This section follows a search for the pressure that gives TiSi2O6 (C222) a lattice parameter a of 5.1719 Å, within 0.0050 Å, the lattice parameter a being calculated with PBEsol in GPAW 26.7.0. The search is confined to the settings 0, 2, 4 and 6 GPa, since these are the only ones at which a run can be made.

We begin at 4 GPa, where the calculation gives 5.1128 Å.

It is known that pressure usually shortens the lattice parameters. With the current value too low, this fixes the side on which the search must continue, and the run with 2 GPa returned 5.1435 Å.

Taking the last two results as lying on a straight line gives an estimate of about 0.1 GPa for the target. The closest setting available is 0 GPa, where the calculation gives 5.1750 Å.

That is close enough to 5.1719 Å, so no further run is needed.